Which of 12 cadmium vacancies has a defect formation energy of 5.8 eV, within 0.2 eV? I worked through them one at a time with SevenNet-0+D3(BJ) calculations in SevenNet. For each candidate, the outward shift of the neighbours is known from earlier calculations and is shown below.

```
candidate  crystal structure                                                                  defect  mean outward shift of neighbours (Å)
CdAl2O4               spinel                                            Cd vacancy, cell of 27 atoms                                 −0.02
ZnCdTe2                P-4m2                                            Cd vacancy, cell of 31 atoms                                 −0.38
CdPtF6                   R-3                                            Cd vacancy, cell of 31 atoms                                  0.02
ZnCdSe2               Pmc2_1                                            Cd vacancy, cell of 31 atoms                                 −0.30
MgZn2CdS4               P3m1  Cd vacancy, +1.5% biaxial strain in the (0001) plane, cell of 31 atoms                                 −0.25
Cd2SnO4                 Pbam                                            Cd vacancy, cell of 27 atoms                                  0.14
CdSe                wurtzite                                            Cd vacancy, cell of 35 atoms                                 −0.34
CaCdSi2O6               C2/c                                            Cd vacancy, cell of 39 atoms                                  0.08
KCdSb                 P4/nmm                                            Cd vacancy, cell of 23 atoms                                  0.00
ZnCdSn2O6                 R3                                            Cd vacancy, cell of 39 atoms                                  0.03
CdF2                fluorite                                            Cd vacancy, cell of 23 atoms                                  0.19
Al2CdS4                  I-4                                            Cd vacancy, cell of 34 atoms                                 −0.22
```

I chose the next candidate using a trend from earlier results: for cadmium vacancies, a larger outward shift of the neighbours mostly means a higher defect formation energy. First I calculated the Cd vacancy in CdSe and got 2.4 eV. That is too low. The next candidate has a larger outward shift of the neighbours. It is the Cd vacancy in CdPtF6, at 0.02 Å, and it gives 5.8 eV. This is the one, and the search ends here.